We seek the strain along [001] under uniaxial stress at which the volume per atom of HfMo3N4 (C2/m) reaches 10.21 Å³ within 0.01 Å³, using calculations with PET-OMAD-S in UPET. The accessible settings are limited to -3, -2, -1 and 0 %.

The calculation at 0 % comes first and gives 10.26 Å³.

The value so far is too high. Since stretching a crystal usually gives it more volume, the next setting is −1 %, which gives 10.21 Å³. This is within tolerance of the target, and the search ends.